We search 14 point defects in crystals that contain rubidium for a change in volume per atom of -2.498 %, within 0.300 %, calculating one candidate after another with PBEsol in Quantum ESPRESSO 7.5. Here is the distance to the site's neighbours of each candidate, as found in earlier calculations.

```
candidate	crystal structure	defect	mean distance to neighbours (Å)
Rb2PdCl6	Fm-3m	Ba-doped, cell of 36 atoms	3.34
RbLiSe	P4/nmm	Zn-doped, cell of 24 atoms	2.64
Rb3KZnP2	R3m	25% Se	2.36
RbSO2F	P2_1/m	12.5% H	1.39
RbAu	CsCl type	25% Pt	3.43
Rb2IBrO6	R3m	16.7% N	1.91
CsRb3H4	Pm-3m	K-doped, cell of 32 atoms	2.85
RbKAu2	Heusler	25% Ba	3.24
CsRbNiF6	F-43m	K-doped, cell of 36 atoms	3.05
RbCuO	I4/mmm	25% N	1.78
RbYF4	R-3m	Zr-doped, cell of 24 atoms	2.25
RbK2Cl3	I4/mmm	Br-doped, cell of 30 atoms	3.26
RbKNb2O6	Amm2	8.33% N	2.01
Rb2Zr3OF12	R-3m	Cs-doped, cell of 36 atoms	2.94
```

In earlier results for point defects in crystals that contain rubidium, the change in volume per atom was mostly smaller where the distance to the site's neighbours was larger. This tells us which candidate to try next. The first candidate is RbAu with 25% Pt, and its change in volume per atom comes out as -4.462 %. Since that is too low, we choose RbKAu2 with 25% Ba, with a smaller distance to the site's neighbours of 3.24 Å, and obtain -0.385 %. From the last two results, a straight line gives a distance to the site's neighbours of about 3.34 Å. Closest among the rest is Ba-doped Rb2PdCl6 at 3.34 Å, which gives -2.755 %. The search stops with this crystal, since it is the one we were looking for.